**Tuning the electron affinity of SiH (P-3m1) by number of layers**

Aim: the number of layers that brings the electron affinity of SiH (P-3m1) to 3.198 eV, within 0.010 eV. Method: rev-vdW-DF2 in VASP. My calculations are restricted to the settings 1, 2, 3 and 5 layers, so I cannot evaluate any value in between.

The first run, at 3 layers, gives 3.245 eV.

This is too high. With only one run, I cannot tell which way to go, so I try 5 layers next. It gives 3.319 eV.

Since the last step moved away from the target, I turn to 2 layers. The result is 3.201 eV.

The result lies within the tolerance. I end the search after three runs.

The table below lists all runs described above, in the order in which I made them.

<table>
<tr><th>layers</th><th>electron affinity (eV)</th></tr>
<tr><td>3</td><td>3.245</td></tr>
<tr><td>5</td><td>3.319</td></tr>
<tr><td>2</td><td>3.201</td></tr>
</table>